Finding the biaxial strain in the (001) plane that gives FeCoNiPt (Pmmm) a target density

For FeCoNiPt (Pmmm), find the biaxial strain in the (001) plane that gives a density of 12.32 g/cm³, to within 0.02 g/cm³. You compute each setting with PBE in SIESTA. For this task, you pick your runs from -1, 0, +1 and +2 % and from nothing else.

Run one uses +2 % and returns 11.99 g/cm³.

The current value is too low. From physics we know that stretching a crystal usually lowers its density, so +1 % is the sensible next choice. It yields 12.11 g/cm³.

A straight line through the last two runs reaches the target at about −0.8 %. The nearest available setting is −1 %, which gives 12.33 g/cm³.

That meets the target within the tolerance. The search ends here, after three runs.

The table below lists every run described above, in the order in which they were made.

```
strain (%)  density (g/cm³)
2                     11.99
1                     12.11
−1                    12.33
```